Biaxial strain in the (11-20) plane and the strain normal to the plane of TaNbC (P3m1)

For TaNbC (P3m1), the question was at which biaxial strain in the (11-20) plane its strain normal to the plane would equal −1.80 %, within 0.20 %. It was answered with PBEsol calculations run in Quantum ESPRESSO. The settings open to the runs were limited to -3, -1.5, +1.5 and +3 %.

The starting point was −3 %, where the value came out as 2.15 %. At this point the result was too high. It is known that a crystal that is stretched in a plane usually gets thinner across it, so the search moved to −1.5 %. This gave 1.03 %. Still short of the target, the search went further in the same direction, to +1.5 %. The value there was −0.94 %. From the last two runs, a linear estimate placed the target near +2.8 %. The closest setting that could be used was +3 %, where the value was −1.75 %. Since this lay within the tolerance, the search was complete.